# Finding a crystal with a chosen band gap among crystals of two elements

We look for a crystal among 14 crystals of two elements whose band gap is 2.69 eV, to within 0.10 eV. Each candidate is calculated in turn with revPBE+D3, using GPAW. Structural relaxation had been done separately, with PBE, prior to the calculations reported here. The mean atomic mass of each candidate is already known and is listed in the following table.

| candidate | structure | mean atomic mass (u) |
|---|---|---|
| SnC | zinc blende | 65 |
| In2O3 | C2/m | 56 |
| Si3N4 | Fd-3m | 20 |
| Cu2Te | Imm2 | 85 |
| In3Sn | Cmmm | 116 |
| Ga2O3 | C2/m | 37 |
| GaP | wurtzite | 50 |
| Cu2Te | C2/c | 85 |
| Mg3Sn | Cmmm | 48 |
| Si3N4 | P6_3/m | 20 |
| Na2S | antifluorite | 26 |
| Cu2Te | I4_1/amd | 85 |
| Cu2Te | antifluorite | 85 |
| ZnS | zinc blende | 49 |

Among crystals of two elements, a higher mean atomic mass has mostly gone together with a smaller band gap in earlier results. The search uses this as a guide.

The first candidate is Cu2Te (I4_1/amd), and its band gap comes out as 0.00 eV.

Since the value is too low, the next candidate is Na2S, with a lower mean atomic mass of 26 u. Its result is 2.66 eV.

It matches the target of 2.69 eV within the tolerance, and the search stops after two runs.